### Determination of the share of Pb replaced by Sr that sets the volume per atom of PbO (Pbcm)

This search looks for the share of Pb replaced by Sr that gives PbO (Pbcm) a volume per atom of 16.93 Å³, allowing 0.08 Å³. All runs are done in the unnamed code with r2SCAN+rVV10. For this search, runs are limited to 0, 25, 50, 75 and 100 %.

Run 1 is made at 0 %. Result: 19.22 Å³. Because the starting setting lies at the edge of the range and its result is too high, the remaining settings all lie on one side. Of these, 50 % is run next and yields 17.43 Å³. Fitting a straight line to the last two results puts the target near 64 %. The run is made at 75 %, the nearest available setting, and gives 17.17 Å³. The last two runs define a straight line that meets the target at about 98 %. At 100 %, the nearest setting available, the result is 16.98 Å³. This is within the tolerance of the target, and the search stops after four runs.